Step by step: screening films that contain barium for their ionisation energy

The task is to pick, from 11 films that contain barium, the one whose ionisation energy is 4.9 eV within 0.1 eV. We work through the candidates one by one, using PBE in CP2K 2026.2. Earlier calculations give the band gap for every candidate, as shown in the following table.

| candidate | crystal structure | film | band gap (eV) |
|---|---|---|---|
| BaS(110) | rock salt | 11.2 Å | 1.710 |
| BaCO3(11-20) | R3m | 5.4 Å | 3.992 |
| Ba4In2Te2S5(100) | P4/mbm | 12.7 Å | 2.058 |
| BaCaSn2S4(010) | – | 12 Å, Ca at the surface | 1.780 |
| Ba2Sn(010) | Pnma | 11.4 Å | 0.205 |
| Ba2TaBiO6(010) | C2/m | 9.1 Å | 0.975 |
| BaHgO2(11-20) | R-3m | 6.3 Å | 1.946 |
| BaHfS3(11-20) | P3m1 | 8.9 Å | 1.853 |
| BaF2(111) | fluorite | 10.8 Å | 6.105 |
| BaCd2TeC(11-20) | P3m1 | 4.4 Å | 0.687 |
| BaSnS2(010) | – | 12 Å, Ba at the surface | 1.824 |

Earlier results for films that contain barium show that those with a larger band gap mostly have a higher ionisation energy. We can use this to guide our choice. The first candidate is BaHfS3(11-20), and its ionisation energy comes out as 4.2 eV. We are below the target, so we go to BaHgO2(11-20), whose band gap of 1.946 eV is larger. This gives 3.9 eV. The result for BaHgO2(11-20) moved away from the target, against the rule of thumb. So the band gap is not all that counts, and we go on with the search. We are below the target, so we go to BaCO3(11-20), whose band gap of 3.992 eV is larger. This gives 5.3 eV. Too high. The next candidate should have a smaller band gap, so we take Ba4In2Te2S5(100), at 2.058 eV, and get 4.9 eV. This crystal matches the target closely enough, and the search is complete.